The strain along [1-100] under uniaxial stress needed for a target volume per atom in LaNi3 (R-3m)

This search looks for the strain along [1-100] under uniaxial stress at which the volume per atom of LaNi3 (R-3m) hits 14.687 Å³ to within 0.009 Å³, using PBEsol as implemented in VASP 6.6.1. The setup allows runs at -2, -1, 0, +1 and +2 % and at nothing in between.

At 0 % the result is 14.618 Å³.

The current result is too low. It helps to recall that stretching a crystal usually gives it more volume. Following that, we moved to +2 %, with a result of 14.704 Å³.

The target lies between the results at 0 % and +2 %, so the next run is at +1 %, between the two. It gives 14.659 Å³.

We stop here with no setting that works. The results for +1 % and +2 % lie on either side of 14.687 Å³, and these two settings are next to each other, so there is nothing in between to try. Neither is within the tolerance. The closest is +2 %, giving 14.704 Å³, and a straight line between the two results crosses the target at about +1.6 %.